For GaAgO2 (P3m1), the thickness of a film with (11-20) faces is to be found at which the ionisation energy equals 6.08 eV within 0.01 eV. To this end, a series of calculations is performed in Quantum ESPRESSO with PBEsol. Runs were possible at 4.7, 6.3, 7.8 and 9.4 Å only, and the discussion below is confined to these settings.

As a starting point, the calculation at 4.7 Å gives 6.17 eV. With the initial run placed at the end of the range and its result lying above the target, every remaining candidate setting lies on a single side. Of these, 7.8 Å is taken next, and it gives 6.08 eV. This lies within the tolerance, and the search therefore ends after two runs.